# Selection of a crystal from crystals that contain sulfur for a set volume per atom

Among 10 crystals that contain sulfur, a crystal with a volume per atom of 31.14 Å³, to within 0.50 Å³, was sought. Candidates were calculated one after another with PBE, using Quantum ESPRESSO 7.5. For all candidates, the mean atomic mass was available beforehand. The values are listed below.

```
candidate	structure	mean atomic mass (u)
Sc3BePS4	P-43m	34
GaS	NiAs type	51
ZrHfTi2S8	Pm	52
Ge4Te2SeS	C2/m	82
Pb4Te2SeS	C2/m	149
Sn5Te4S	I4/mmm	114
CdS	P6_3mc	72
Cu2ZnSnS4	I-42m	55
CaFeSO	Cmc2_1	36
Hg5Te2S3	R3m	135
```

Earlier results for crystals that contain sulfur showed that those with a higher mean atomic mass mostly had a larger volume per atom, and this guided the choice of candidates.

For Ge4Te2SeS, the first candidate, the calculated volume per atom was 24.13 Å³.

Being too low, the result led to the choice of Hg5Te2S3, a crystal with a higher mean atomic mass of 135 u, which yielded 30.67 Å³.

This result identified the crystal that had been sought, after two runs.